We look for a crystal with a minimum direct gap of 2.1 eV, allowing 0.1 eV, among 12 crystals of four elements. One candidate at a time is calculated with LDA in CP2K.

The following table collects the volume per atom of the candidates from earlier calculations.

| candidate | volume per atom (Å³) |
|---|---|
| B5SbAs2P2 (Imm2) | 13.215 |
| Al2GaAs2P (I-4m2) | 21.482 |
| Sc2Al2GaP5 (Imm2) | 21.650 |
| Sc3Ga2InN6 (C2) | 10.637 |
| MgCdHgTe3 (P3m1) | 33.530 |
| La2ZnNiO6 (R-3) | 11.088 |
| GaB3P2N2 (P-6m2) | 13.180 |
| ScAlCu2O4 (P-3m1) | 10.942 |
| Na2Mg2CS (P4mm) | 17.578 |
| Al4GaAsP4 (R3m) | 20.393 |
| Al2GaInSb4 (Cm) | 29.485 |
| Al2GaSbP2 (P3m1) | 22.445 |

Within crystals of four elements, the minimum direct gap has mostly been smaller where the volume per atom is larger, according to earlier results. This rule, limited to crystals of four elements, steers the choice of candidates. The first candidate is Al2GaSbP2, with a minimum direct gap of 0.6 eV. Since the result lies below the target, we turn to a crystal with a smaller volume per atom. This is ScAlCu2O4, at 10.942 Å³, and it gives 2.1 eV. The search ends with this crystal, after two runs.